# Biaxial strain in the (001) plane required for a given strain normal to the plane of GaN (zinc blende)

At which biaxial strain in the (001) plane does the strain normal to the plane of GaN (zinc blende) equal -2.143 %, within 0.200 %? Stillinger-Weber calculations in LAMMPS 22 Jul 2025 are used to answer this. Runs are available at -2.4, -1.2, +1.2 and +2.4 % and at no intermediate or further settings.

The run at +1.2 % is the first and gives -1.129 %. The result so far is too high. Since a crystal that is stretched in a plane usually gets thinner across it, the next run used +2.4 %, which gave -2.265 %. Since this is close enough to -2.143 %, the search is complete. An interpolation between the runs gives about +2.27 % for exactly -2.143 %.